This section locates the pressure at which the calculated lattice parameter a of Mg2Co3Cu3C2 (P-4m2) equals 3.8287 Å, within 0.0030 Å. All runs use PET-OMat-S in UPET. Only the settings 0, 2.5, 5 and 7.5 GPa are admissible for the calculations.

A first calculation at 0 GPa returns 3.8497 Å. The value obtained so far is too high. It is known that pressure usually shortens the lattice parameters, so the search moves to 5 GPa and obtains 3.8131 Å. A linear estimate from the last two points places the target near 2.9 GPa. We run the closest setting, 2.5 GPa, and obtain 3.8308 Å. This value falls inside the tolerance, which concludes the search.